# Picking out one of the crystals of space group P2_1/c by its minimum direct gap

Goal: find, among 8 crystals of space group P2_1/c, a crystal with a minimum direct gap of 2.458 eV, within 0.200 eV. We run GLLB-SC in GPAW 26.7.0 on one candidate at a time. All structures had already been relaxed with PBE before these calculations.

What we do know up front is the mean atomic mass of every candidate:

```
candidate  mean atomic mass (u)
K2Li3GaO4                    23
HfSnO4                       60
TaNO                         70
HfO2                         70
SnPSe3                       77
BaGa2As2                     85
GeSnO4                       43
SiGeO4                       27
```

For crystals of space group P2_1/c, a higher mean atomic mass has mostly gone with a smaller minimum direct gap in earlier results, so that's a useful guide here. Starting with BaGa2As2, the result is 2.107 eV. Since the result is below the target, we pick SnPSe3 with its lower mean atomic mass of 77 u. That gives 2.396 eV. That matches the target of 2.458 eV within the tolerance, so this crystal is the one we wanted.